One of 10 crystals that contain titanium is wanted whose mean nearest-neighbour distance is 2.11 Å within 0.04 Å. The mean nearest-neighbour distance comes from r2SCAN runs in the unnamed plane-wave code, one crystal per run. The table gives the known mean atomic mass of every candidate.

| candidate | mean atomic mass (u) |
|---|---|
| KTiS2 (P-3m1) | 37.8 |
| TiMoC (I4_1md) | 51.9 |
| TiAl2Pt (P4/mmm) | 74.2 |
| ZrTi2WGe4 (I-4m2) | 82.7 |
| Ti12TlSnPb2 (P-6m2) | 82.0 |
| Ti2NbPt (Heusler) | 95.9 |
| SrTi2PbO6 (Amm2) | 48.7 |
| Ti2GeSnO8 (Pmmm) | 34.6 |
| TiCoO3 (R-3) | 31.0 |
| Ti3Ta (Fm-3m) | 81.1 |

Among crystals that contain titanium, a higher mean atomic mass has mostly gone with a larger mean nearest-neighbour distance in earlier results, and the search uses this.

First run: Ti3Ta, giving 2.83 Å.

The value exceeds the target, so the next candidate has a lower mean atomic mass. KTiS2, at 37.8 u, gives 2.65 Å.

Too high, so next comes a crystal with a lower mean atomic mass: TiCoO3, at 31.0 u. It gives 1.90 Å.

A straight line through the last two results gives a target mean atomic mass of about 32.9 u. Ti2GeSnO8, at 34.6 u, is the closest one left and yields 1.94 Å.

The search for the target of 2.11 Å ends without a result. Based on the results and the guiding rule, the mean atomic mass should be between 34.6 u and 37.8 u. None of the untried candidates has a value there. The best result was 1.94 Å, for Ti2GeSnO8.